We searched among 13 point defects in crystals that contain niobium for one with a defect formation energy of 3.4 eV, within 0.1 eV, calculating the defect formation energy with PET-OMat-S in UPET for one candidate at a time. The following table gives, for each candidate, the maximum shift of a host atom known from earlier calculations.

```json
[
  {"candidate": "Ti3NbAl2C2", "crystal structure": "P3m1", "defect": "C vacancy (next to 6 Ti), cell of 31 atoms", "max. shift of a host atom (Å)": 0.1},
  {"candidate": "TiNbGe4", "crystal structure": "Amm2", "defect": "Nb vacancy, cell of 29 atoms", "max. shift of a host atom (Å)": 0.1},
  {"candidate": "TiNbSi4", "crystal structure": "Amm2", "defect": "Nb vacancy, cell of 29 atoms", "max. shift of a host atom (Å)": 0.2},
  {"candidate": "Nb3ReSe8", "crystal structure": "–", "defect": "Se vacancy (site 2 of 4), sheet, cell of 35 atoms", "max. shift of a host atom (Å)": 0.1},
  {"candidate": "Nb2CN", "crystal structure": "P-3m1", "defect": "C-on-N antisite, +2% biaxial strain in the (0001) plane, cell of 36 atoms", "max. shift of a host atom (Å)": 0.0},
  {"candidate": "NbIr2BiS8", "crystal structure": "–", "defect": "Ir vacancy (site 2 of 2), sheet, cell of 35 atoms", "max. shift of a host atom (Å)": 0.6},
  {"candidate": "Ta3NbC4", "crystal structure": "Cmmm", "defect": "Ta vacancy (site 1 of 2), cell of 31 atoms", "max. shift of a host atom (Å)": 0.1},
  {"candidate": "Nb4WMo5", "crystal structure": "P4/mmm", "defect": "Nb-on-W antisite, cell of 40 atoms", "max. shift of a host atom (Å)": 0.0},
  {"candidate": "Nb2Al", "crystal structure": "P6_3/mmc", "defect": "Al vacancy, cell of 35 atoms", "max. shift of a host atom (Å)": 0.8},
  {"candidate": "Zr2NbMoC4", "crystal structure": "C2/m", "defect": "Zr-on-Nb antisite, cell of 32 atoms", "max. shift of a host atom (Å)": 0.0},
  {"candidate": "NbVC2", "crystal structure": "P-6m2", "defect": "Nb-on-V antisite, cell of 36 atoms", "max. shift of a host atom (Å)": 0.1},
  {"candidate": "TaNb3N4", "crystal structure": "P-6m2", "defect": "H interstitial, cell of 25 atoms", "max. shift of a host atom (Å)": 0.1},
  {"candidate": "TaNbWSe4S2", "crystal structure": "–", "defect": "S vacancy (next to 2 Ta and 1 W), sheet, cell of 26 atoms", "max. shift of a host atom (Å)": 0.1}
]
```

Among point defects in crystals that contain niobium, earlier results indicate that a larger maximum shift of a host atom is mostly accompanied by a higher defect formation energy. This relation was used to select the next candidate.

The initial calculation, for the Nb vacancy in TiNbGe4, gives 1.1 eV. As the value lies below the target, the search continued with the Ir vacancy in NbIr2BiS8, which has a larger maximum shift of a host atom of 0.6 Å and gives 3.5 eV. With agreement within the tolerance, this crystal is the one sought, found after two runs.